I looked for the pressure at which the density of NiCu2Sn (F-43m) comes to 9.677 g/cm³, within 0.040 g/cm³, using PBE in VASP 6.6.1. Settings other than 0, 5, 10 and 15 GPa cannot be run.

The first setting is 0 GPa. The result is 9.038 g/cm³. The value so far is too low. Since pressure raises the density, the next run was 10 GPa, which gave 9.651 g/cm³. The result is within the tolerance. The search is finished after two runs.